We search 11 crystals of space group P3m1 for one with a band gap of 1.3 eV within 0.1 eV, calculating the band gap with HSE06@PBE in GPAW for one candidate at a time. We use crystal structures that were previously relaxed with r2SCAN.

Each candidate's mean atomic mass, known in advance, appears in the table below.

| candidate | mean atomic mass (u) |
|---|---|
| CdPbSe2 | 119 |
| Al5In3As8 | 67 |
| AlIn5As2P4 | 73 |
| YAlP2 | 44 |
| HfSi3O8 | 33 |
| CdPbTe2 | 144 |
| Al2GaAs2P | 51 |
| LaYIn2O6 | 55 |
| CdPbS2 | 96 |
| Zn2HgTe3 | 119 |
| Si3Ge5 | 56 |

We rely on earlier results for crystals of space group P3m1, in which a higher mean atomic mass mostly accompanies a smaller band gap, to select among the candidates.

A first calculation for HfSi3O8 gives 6.2 eV. Since the result is too high, the next candidate has a higher mean atomic mass. For CdPbTe2 (144 u), we obtain 1.2 eV. This crystal meets the requirement, and no further candidates need checking.